The target is a Debye temperature of 500 K, within 30 K. There are 13 crystals that contain silicon to choose from. Each is calculated in turn with PET-OMAD-S+D3(BJ) in UPET 0.3.1.

The mean atomic mass is known for all candidates. It is listed below.

```json
[
  {"candidate": "TiSiGeN4", "structure": "Pm", "mean atomic mass (u)": 29.23},
  {"candidate": "AlAgSi2N4", "structure": "I-4", "mean atomic mass (u)": 30.88},
  {"candidate": "Si7GeC8", "structure": "Pm", "mean atomic mass (u)": 22.83},
  {"candidate": "ZrHf3Si4Se4", "structure": "I4mm", "mean atomic mass (u)": 87.91},
  {"candidate": "TiSiC2", "structure": "P6_3mc", "mean atomic mass (u)": 24.99},
  {"candidate": "Zn4SiGeSn2N8", "structure": "P1", "mean atomic mass (u)": 44.48},
  {"candidate": "SiGeSe2S2", "structure": "P1", "mean atomic mass (u)": 53.80},
  {"candidate": "Hf2SiN4", "structure": "I-42d", "mean atomic mass (u)": 63.01},
  {"candidate": "Si3GeO8", "structure": "R-3", "mean atomic mass (u)": 23.74},
  {"candidate": "Zn2SiSnN4", "structure": "Pc", "mean atomic mass (u)": 41.70},
  {"candidate": "Si3Ge3N8", "structure": "R-3m", "mean atomic mass (u)": 29.59},
  {"candidate": "Zr2SiN4", "structure": "I-42d", "mean atomic mass (u)": 38.08},
  {"candidate": "Si5GeC4", "structure": "I-4", "mean atomic mass (u)": 26.11}
]
```

For crystals that contain silicon, earlier results link the mean atomic mass and the Debye temperature. A higher mean atomic mass mostly means a lower Debye temperature. The choice of candidates follows this rule.

1. The first candidate is Zn2SiSnN4. Its Debye temperature comes out at 547 K.
2. Too high. A crystal with a higher mean atomic mass is next. SiGeSe2S2 has 53.80 u and gives 247 K.
3. The last two results, on a straight line, put the target near 43.60 u in mean atomic mass. The nearest remaining candidate, Zn4SiGeSn2N8 (44.48 u), gives 521 K.

This matches the target of 500 K. The search stops with this crystal.